The question addressed is which biaxial strain in the (001) plane brings the volume per atom of Mn3GaFe3Ge (P4mm) to 12.540 Å³, within 0.006 Å³. Answers are obtained from MACE-MPA-0 calculations carried out in MACE 0.3.16. Within this study, a crystal can be evaluated at 0, +0.75, +1.5 and +2.25 % only.

The search begins at +1.5 %, where the result is 12.524 Å³. So far the value is too low. It is known that stretching a crystal usually gives it more volume. The search therefore moves to +2.25 %, and the result is 12.541 Å³.

With this result inside the tolerance, the search is complete after two runs. An interpolation between runs places the exact value of 12.540 Å³ at approximately +2.206 %.